Crystals that contain germanium: screening by minimum direct gap

Calculations with r2SCAN in GPAW 26.7.0 are used to identify, among 12 crystals that contain germanium, a crystal with a minimum direct gap of 1.211 eV, within 0.100 eV. Candidates are taken one at a time. The crystal structures were relaxed beforehand with PBEsol, a different method from the one used for these values. The following table gives the known mean atomic mass of every candidate.

| candidate | structure | mean atomic mass (u) |
|---|---|---|
| SiGe3 | P6_3mc | 61.5 |
| Si7Ge | Amm2 | 33.7 |
| Hf2GeN4 | R3m | 69.4 |
| Sc2GeS4 | I-4m2 | 41.5 |
| TiGe2O6 | C2/c | 32.1 |
| Ru4SiGe3 | R3 | 81.3 |
| GeSnSeS3 | P1 | 61.1 |
| CaGeBH | P3m1 | 31.1 |
| Si2Ge | Imma | 42.9 |
| Si2GeO6 | C222 | 25.0 |
| CsGeBrCl2 | P4/mmm | 71.3 |
| GeSn2Te2Se | P3m1 | 107.4 |

Previous results for crystals that contain germanium show mean atomic mass and minimum direct gap varying in opposite directions in most cases, those with a higher mean atomic mass having a smaller minimum direct gap. This was used to direct the search. The first candidate is CaGeBH, with a calculated minimum direct gap of 2.016 eV. Since the result is too high, Si2Ge is chosen next for its higher mean atomic mass of 42.9 u. Its calculated value is 1.172 eV. Its value lies within the tolerance, and it is thus the crystal sought.